### The biaxial strain in the (100) plane at which ZrHfSn2Pb4O12 (Amm2) reaches a target band gap

The question is which biaxial strain in the (100) plane gives ZrHfSn2Pb4O12 (Amm2) a band gap of 2.841 eV, within 0.005 eV. It is answered by calculations with r2SCAN, carried out in the unnamed code. The geometries were taken from an earlier relaxation with PBEsol. Calculations are available only at the following settings: -1, -0.5, 0, +0.5 and +1 %.

The first setting tried is +0.5 %, and the value there is 2.806 eV. This is too low, and one run does not show which way to move, so a second run is made at 0 %. It gives 2.829 eV. The last step went the right way but not far enough, so the next run is at -0.5 %. It gives 2.852 eV. No setting meets the tolerance. The neighbouring settings -0.5 % and 0 % give results on either side of the target of 2.841 eV, but neither is close enough. The nearer is -0.5 %, at 2.852 eV, and linear interpolation between the two places the target at about -0.26 %.